For TiAl (P4/mmm), the aim is a volume per atom of 16.48 Å³, within 0.01 Å³, and the quantity to be varied is the strain along [110] under uniaxial stress. The calculations were carried out at the MEAM level in LAMMPS 22 Jul 2025. Calculations are, however, available only at -1, 0, +1 and +2 %, so the answer must be drawn from these settings alone.

Starting at +1 %, one obtains 16.62 Å³. 0 % is the setting taken next. The reasoning is straightforward: the value is at present too high, and stretching a crystal usually gives it more volume. At 0 % the calculation gives 16.55 Å³. Drawing a straight line through the two most recent results, one expects the target at roughly -1.0 %. At -1 %, the nearest available setting, the value is 16.48 Å³. The result lies within the tolerance, so no further runs are needed.